# Selecting one of the crystals of 5 elements by its band gap

Out of 10 crystals of 5 elements we seek one whose band gap is 3.5 eV to within 0.1 eV, computing the band gap for one candidate at a time with WC in SIESTA. Lattice and atomic positions were taken from an earlier relaxation carried out with r2SCAN. The following table lists the candidates with their mean atomic mass, which is known beforehand.

| candidate | structure | mean atomic mass (u) |
|---|---|---|
| Zn2Cu2SiSn3P8 | C2 | 56 |
| ZrCuAgHgS4 | I-4 | 74 |
| Zn2Cd2TeSe2S | Pmm2 | 84 |
| YSc2AlSi4O14 | C2 | 25 |
| Sr4TaNbAl2O12 | I4/mmm | 44 |
| V4AlGaBi2O16 | P1 | 41 |
| CuAgHgPbS4 | I-4 | 88 |
| ZnCdSiGeO6 | R3 | 37 |
| MgZn2CdSi2O8 | C2 | 32 |
| CdAg2SnSe2S2 | Ama2 | 84 |

A guide for the search comes from earlier results for crystals of 5 elements. Within this group, a higher mean atomic mass mostly goes with a smaller band gap. The first run is for Zn2Cd2TeSe2S and gives 0.6 eV. Since the value is too low, the next crystal should have a lower mean atomic mass. The choice is V4AlGaBi2O16, at 41 u, and it yields 1.9 eV. The value is too low, so the search turns to a lower mean atomic mass: YSc2AlSi4O14, at 25 u, gives 4.1 eV. A straight line through the last two results puts the target at a mean atomic mass of about 29 u. Of the remaining candidates, MgZn2CdSi2O8 comes nearest (32 u), and it gives 2.6 eV. The search ends here without a match. From the results so far and the rule that guided the search, the wanted crystal should have a mean atomic mass between 25 u and 32 u, but none of the untried candidates falls in that range. The closest result was that of YSc2AlSi4O14, with 4.1 eV.